**Finding the thickness of a film with (10-10) faces that gives Zr3VRu3Si2 (P-62m) a set density of states near the Fermi level**

Target: a density of states near the Fermi level of 0.764 states/eV per atom for Zr3VRu3Si2 (P-62m), within 0.010 states/eV per atom. Calculations with PBE in Quantum ESPRESSO search over thickness of a film with (10-10) faces. Available settings for runs: 5.7, 11.5, 17.2 and 22.9 Å, and none in between.

A first calculation at 17.2 Å yields 0.791 states/eV per atom.

Too high so far. With a single run the direction is unknown, so 22.9 Å is tried next: 0.762 states/eV per atom. That is close enough to 0.764 states/eV per atom, within tolerance, so no further run is made.